## Searching crystals that contain ruthenium for a target net spin moment per atom

This search goes through 13 crystals that contain ruthenium looking for a net spin moment per atom of 0.65 μB within 0.03 μB. The net spin moment per atom of each candidate comes from a separate PBEsol calculation in Quantum ESPRESSO 7.5.

Each candidate's density of states near the Fermi level is known from previous calculations and is listed below.

| candidate | structure | DOS within 0.2 eV of the Fermi level (states/eV per atom) |
|---|---|---|
| BaRu2PbO6 | I-42m | 0.50 |
| V2FeRu | P4/mmm | 1.24 |
| Sr2LiRuO6 | I4/m | 0.52 |
| Co2NiRu3 | P-3m1 | 1.31 |
| InRuF4 | P-43m | 0.98 |
| TiCoNiRu | F-43m | 0.84 |
| Ca2TiRuO6 | P4/mmm | 0.34 |
| Ru3Si | Fm-3m | 1.32 |
| La2ScRuO6 | Fm-3m | 0.35 |
| FeRuBi2O6 | R3 | 0.62 |
| Co2NiRu | P3m1 | 1.16 |
| Co6RhRu | Pmm2 | 1.12 |
| TiV2RuO6 | R3 | 0.49 |

Previous results for crystals that contain ruthenium show net spin moment per atom mostly increasing with density of states near the Fermi level, so the candidates are chosen with that in mind.

For FeRuBi2O6, the first candidate, we get 0.40 μB. Too low, so we pick a candidate with a higher density of states near the Fermi level. TiCoNiRu has 0.84 states/eV per atom and gives 0.67 μB. That matches 0.65 μB within the tolerance, so this crystal is the one, found after two runs.